Finding the thickness of a film with (110) faces that gives SrS (rock salt) the wanted band gap

The task here is to find the thickness of a film with (110) faces at which SrS (rock salt) has a band gap of 2.14 eV, allowing 0.02 eV either way. The calculations use PBE in GPAW 26.7.0. The settings at which I am able to carry out runs are 4.2, 8.5, 12.7 and 16.9 Å.

I start with a run at 4.2 Å and obtain 2.66 eV. At the extreme setting I started from, the result was too high. With just one direction left open, 8.5 Å is next, and it gives 2.22 eV. Going in the same direction, I try 16.9 Å next, since the last step did not go far enough. It gives 2.15 eV. With this I have reached 2.14 eV within the tolerance, after three runs in all.